## Search over pressure for the target volume per atom of H10C15O2 (P-1)

This search looks for the pressure at which the volume per atom of H10C15O2 (P-1) comes to 8.29 Å³, within 0.05 Å³, using r2SCAN+D3(BJ) in the unnamed code. The search is limited to the settings 0, 0.5, 1 and 2 GPa.

At 0.5 GPa, the first calculation yields 8.92 Å³.

The current result is too high, and pressure lowers the volume per atom. The next run therefore uses 2 GPa and yields 8.30 Å³.

This lies within the tolerance of the target, so the search ends here.